Among 12 crystals of space group Cmcm, one with a longitudinal speed of sound of 4.293 km/s is wanted. Results within 0.200 km/s count as a match. The longitudinal speed of sound comes from PET-OMAD-S calculations in UPET, done for one candidate after another.

The table below lists the mean nearest-neighbour distance of each candidate. These values come from earlier calculations.

\begin{tabular}{lr}
\hline
candidate & mean nearest-neighbour distance (Å) \\
\hline
ScZrBC2 & 1.788 \\
ZrPt & 2.750 \\
BaPb & 3.368 \\
YVAl6 & 2.765 \\
NbGe2 & 2.627 \\
Zr2HfN3 & 2.245 \\
LaPt & 2.981 \\
NbSi & 2.505 \\
ScVO4 & 1.766 \\
CaGa & 2.881 \\
Hf3AlN & 2.349 \\
Sc3AlGaN5 & 2.129 \\
\hline
\end{tabular}

We use a trend to guide the search. For crystals of space group Cmcm, earlier results link a larger mean nearest-neighbour distance to a lower longitudinal speed of sound in most cases.

The first crystal to be calculated is ScZrBC2. It gives 7.559 km/s. The last result is above the target. So I looked for a larger mean nearest-neighbour distance. NbGe2 has a mean nearest-neighbour distance of 2.627 Å and gives 4.979 km/s. A linear estimate from the last two results gives a mean nearest-neighbour distance of about 2.850 Å. The closest remaining candidate is CaGa, at 2.881 Å. Its result is 4.394 km/s. The target of 4.293 km/s is met within the tolerance. The search over crystals took three runs.